The aim is to find, among 11 crystals that contain nickel, a crystal whose longitudinal speed of sound is 4.636 km/s within 0.090 km/s. Each candidate is calculated in turn with HISS in the unnamed code. For all candidates, the mean atomic mass is known in advance, as listed below.

| candidate | mean atomic mass (u) |
|---|---|
| NiSi2 (fluorite) | 38 |
| NiGe2 (fluorite) | 68 |
| Ti2NiPtGe2 (P-4m2) | 82 |
| Ti4Ni3PtGe4 (P-43m) | 71 |
| NiMo3 (Pm-3n) | 87 |
| Sr2NiCuAs2 (P-6m2) | 75 |
| Sr2NiCuSb2 (P-6m2) | 90 |
| NiCuPd4Sn2 (Pmmm) | 98 |
| Ti4NiPt3Ge4 (P-43m) | 94 |
| TiNiGe (half-Heusler) | 60 |
| Sr2NiCuP2 (P-6m2) | 60 |

We rely on a trend found in earlier results for crystals that contain nickel. A higher mean atomic mass there mostly comes with a lower longitudinal speed of sound. This trend informs which candidate to try.

The search starts with Sr2NiCuP2, which gives 5.258 km/s.

Since the value is too high, Ti4Ni3PtGe4 is taken next for its higher mean atomic mass of 71 u. The result is 6.194 km/s.

Against expectation, the result for Ti4Ni3PtGe4 is further from the target. The mean atomic mass gives only a rough guide. Since the value is too high, NiCuPd4Sn2 is taken next for its higher mean atomic mass of 98 u. The result is 4.591 km/s.

This crystal meets the target within the tolerance. The search is complete.